# Finding the volume per atom that gives Ta (diamond) its target pressure

The question for Ta (diamond) is at which volume per atom its pressure reaches −2.6 GPa, within 0.6 GPa. We answer it with RPBE calculations in the unnamed code. The settings available for runs are 25.736, 26.906, 28.075, 29.245 and 30.415 Å³, and only those.

First up is 26.906 Å³, giving 6.3 GPa. So far the result is too high. We know that a smaller volume means a higher pressure, so that points to 28.075 Å³ as the next setting. It gives 2.9 GPa. From the last two runs, a linear estimate lands at about 30.0 Å³. The closest setting we can use is 30.415 Å³. Result: −2.4 GPa. That is inside the tolerance, so the search stops here after three runs.

Here is the full list of runs described above, in order:

```
volume per atom (Å³)  pressure (GPa)
26.906                           6.3
28.075                           2.9
30.415                          −2.4
```